**Biaxial strain in the (010) plane as a means of setting the mean nearest-neighbour distance of ZrMo2O8 (C2/c)**

The aim here is to find the biaxial strain in the (010) plane for which ZrMo2O8 (C2/c) has a mean nearest-neighbour distance of 1.8459 Å, within 0.0006 Å, using vdW-DF-cx calculations in SIESTA. Runs are limited to -3, -1.5, 0, +1.5 and +3 %, and no intermediate settings are available.

We begin at 0 %, which gives 1.8420 Å. Physically, stretching a crystal usually moves its atoms apart. As the value so far is too low, the next run was made with +3 %, which yields 1.8503 Å.

A straight line through the last two runs reaches the target at about +1.4 %. The nearest available setting is +1.5 %, which gives 1.8457 Å. This lies within the tolerance, and the search is complete after three runs in total.

The following table collects all of these runs in the sequence in which they were performed.

| strain (%) | mean nearest-neighbour distance (Å) |
|---|---|
| 0 | 1.8420 |
| 3 | 1.8503 |
| 1.5 | 1.8457 |